The question is which of 13 single layers reaches an ionisation energy of 5.3 eV within 0.1 eV. Each candidate gets its own PBE0@PBE calculation in GPAW 26.7.0. The geometries come from an earlier relaxation with PBEsol.

The band gap of each candidate is known from earlier calculations:

\begin{tabular}{lr}
\hline
candidate & band gap (eV) \\
\hline
BiSbTeSe2 & 1.9 \\
Sn3SO6 & 3.8 \\
PbBr2 & 4.3 \\
TaNbSe2S2I4 & 2.9 \\
Sb2Te2Se & 1.5 \\
GaS & 4.0 \\
PbI2 & 3.9 \\
PbCl2 & 4.7 \\
AlBN2 & 5.3 \\
YCl3 & 7.5 \\
PtSnSeS3 & 2.4 \\
CdS & 2.3 \\
BaIF & 6.1 \\
\hline
\end{tabular}

The choice is guided by earlier results for single layers, where a larger band gap has mostly come with a higher ionisation energy.

1. Starting with PtSnSeS3, I obtain an ionisation energy of 6.7 eV.
2. To bring the value down I go to a smaller band gap: Sb2Te2Se at 1.5 eV gives 5.3 eV.

So this is the one, found after two runs.